Question: which of 8 crystals that contain bismuth has a formation energy of -1.6096 eV/atom, within 0.0600 eV/atom? The formation energy is calculated with PBEsol in the unnamed plane-wave code, one candidate at a time. The mean nearest-neighbour distance of each candidate is known from earlier calculations and listed below.

<table>
<tr><th>candidate</th><th>structure</th><th>mean nearest-neighbour distance (Å)</th></tr>
<tr><td>Li2In4Bi2Se3S</td><td>C2</td><td>2.5808</td></tr>
<tr><td>InNi2BiO6</td><td>R3</td><td>1.9937</td></tr>
<tr><td>MnBiO3</td><td>R3c</td><td>2.0449</td></tr>
<tr><td>Li2VBiO6</td><td>R3</td><td>1.9183</td></tr>
<tr><td>GaBiS3</td><td>R3c</td><td>2.4477</td></tr>
<tr><td>In2BiSbTe4</td><td>C2/m</td><td>3.1239</td></tr>
<tr><td>GaInBiSb</td><td>R3m</td><td>2.7540</td></tr>
<tr><td>NaScBi2Sb2</td><td>Pm</td><td>3.1071</td></tr>
</table>

Earlier results for crystals that contain bismuth show that those with a larger mean nearest-neighbour distance mostly have a higher formation energy. This guides the choice.

The search starts with GaInBiSb, which gives 0.0145 eV/atom.

To lower the result, the next crystal has a smaller mean nearest-neighbour distance: Li2VBiO6, 1.9183 Å, giving -1.7664 eV/atom.

A straight line through the last two results puts the target at a mean nearest-neighbour distance of about 1.9919 Å. Of those left, InNi2BiO6 (1.9937 Å) is nearest and gives -1.0714 eV/atom.

All three runs are done, and none gives the wanted crystal. By the search rule and the results, its mean nearest-neighbour distance should be between 1.9183 Å and 1.9937 Å, but no untried candidate falls there. The closest result was -1.7664 eV/atom, for Li2VBiO6.